A target longitudinal speed of sound among crystals that contain strontium

Which of 10 crystals that contain strontium has a longitudinal speed of sound of 3.0 km/s, within 0.1 km/s? To find out, we calculate the longitudinal speed of sound with SevenNet-0+D3(BJ) in SevenNet for one candidate after another. The following table lists the known mean atomic mass of each candidate.

| candidate | structure | mean atomic mass (u) |
|---|---|---|
| Sr2CdTeO6 | C2/m | 51.1 |
| CsSrI3 | cubic perovskite | 120.2 |
| SrLi3AlTe4 | P-43m | 71.8 |
| Sr3Ca2O5 | C2/m | 42.3 |
| SrTaSbO6 | F-43m | 54.0 |
| BaSrCa2F8 | P2/m | 38.1 |
| SrLi3InTe4 | P-43m | 81.5 |
| SrLi3GaTe4 | P-43m | 76.5 |
| SrCa2Ga3Ge3H3 | R3 | 49.8 |
| SrHfTaNbO8 | Cm | 55.7 |

For crystals that contain strontium, earlier results suggest that a higher mean atomic mass usually comes with a lower longitudinal speed of sound, and the search follows this.

Starting with SrTaSbO6, we obtain 7.1 km/s. The result lies above the target, so the search moves to a higher mean atomic mass. CsSrI3, at 120.2 u, gives 2.3 km/s. Since the value falls short of the target, SrLi3InTe4 was taken next because of its lower mean atomic mass of 81.5 u. The result is 3.0 km/s. This crystal meets the target of 3.0 km/s, and the search stops after three runs.